We search 12 crystals of four elements for one with an effective hole mass of 2.8 mₑ. A deviation of up to 0.1 mₑ is accepted. Each candidate is calculated in turn with PBEsol in Quantum ESPRESSO 7.5. The crystal structures had been relaxed beforehand with a different method, PBE.

Earlier calculations give the band gap of each candidate. The table lists them.

| candidate | structure | band gap (eV) |
|---|---|---|
| SrLa4PbO8 | Amm2 | 2.9 |
| NbSb2AsO10 | Amm2 | 1.2 |
| Zn2CdTeS2 | Imm2 | 0.4 |
| MgZnCdSe3 | P3m1 | 0.8 |
| YAl2InN4 | P3m1 | 1.3 |
| Zn2Cd2Te3Se | Pmm2 | 0.5 |
| ScInCu2O4 | P-31m | 1.1 |
| BaHgPbSe3 | P-6 | 0.9 |
| InTlBrCl | P4mm | 1.6 |
| B3SbAsP | P3m1 | 0.5 |
| BaCaTi2O6 | Amm2 | 2.2 |
| Be3Cd3Se5S | P3m1 | 0.8 |

Within crystals of four elements, crystals with a larger band gap mostly show a larger effective hole mass. This comes from earlier results. It guides which candidate we try. First, YAl2InN4 is calculated. Its effective hole mass is 0.6 mₑ. This is below the target. A larger band gap should help. SrLa4PbO8 has a band gap of 2.9 eV, and its result is 2.8 mₑ. This value is close enough to 2.8 mₑ. The search is complete after two runs.